# Si2GeSn3N8 (Pm): band gap as controlled by biaxial strain in the (001) plane

Target: a band gap of 0.94 eV ± 0.01 eV for Si2GeSn3N8 (Pm). The setting varied is biaxial strain in the (001) plane, and each run is a PBEsol calculation in SIESTA 5.4.2. Structures were taken as relaxed with PBE prior to the calculations reported here. The available settings are limited to -2, -1, 0, +1 and +2 %.

Run 1 is at 0 % and gives 0.99 eV. Being too high, the first result leaves the direction open. A second run at −2 % returns 1.03 eV.

On a straight-line estimate the target falls at about +2.5 %, so the next run is at the nearest setting, +2 %. It gives 0.94 eV. That lies close enough to 0.94 eV, and the search stops after three runs.